Among 8 crystals of space group P3m1, I searched for one with an effective hole mass of 0.18 mₑ, to within 0.03 mₑ, calculating candidates one by one with WC in PySCF. The geometries come from an earlier relaxation with PBEsol.

Earlier calculations give the following band gap for the candidates:

| candidate | band gap (eV) |
|---|---|
| Zn2SeS | 1.274 |
| InBN2 | 0.843 |
| AlInB2N4 | 0.947 |
| Zn2TeSe | 0.398 |
| AlBN2 | 4.138 |
| InAlSb2 | 0.455 |
| Al3Sb2As | 0.391 |
| Si4SnC5 | 0.834 |

The choice is guided by earlier results for crystals of space group P3m1, where a larger band gap has mostly come with a larger effective hole mass.

The first run, on AlBN2, gives 0.82 mₑ. To bring the value down I go to a smaller band gap: AlInB2N4 at 0.947 eV gives 0.85 mₑ. The result for AlInB2N4 moved away from the target, against the rule of thumb, so the band gap is not all that counts. I continue the search. To bring the value down I go to a smaller band gap: Al3Sb2As at 0.391 eV gives 0.18 mₑ. I stopped here, since this crystal fits the target of 0.18 mₑ.